Which biaxial strain in its plane gives MoTeSe (single layer) a film height of 4.124 Å within 0.007 Å? Calculations with PET-OMat-S in UPET answer this. No settings other than 0, +1.5, +3 and +4.5 % can be run.

A first calculation at 0 % returns 4.165 Å. Since the first run, at the extreme setting, came out too high, the search can only move in one direction. +3 % comes next and gives 4.074 Å. A straight line through the last two results puts the target near +1.4 %. We run the nearest available setting, +1.5 %, and get 4.120 Å. That matches the target of 4.124 Å within the tolerance, and the search stops here.

Below is a list of all runs, from first to last.

\begin{tabular}{lr}
\hline
strain (\%) & height (Å) \\
\hline
0 & 4.165 \\
3 & 4.074 \\
1.5 & 4.120 \\
\hline
\end{tabular}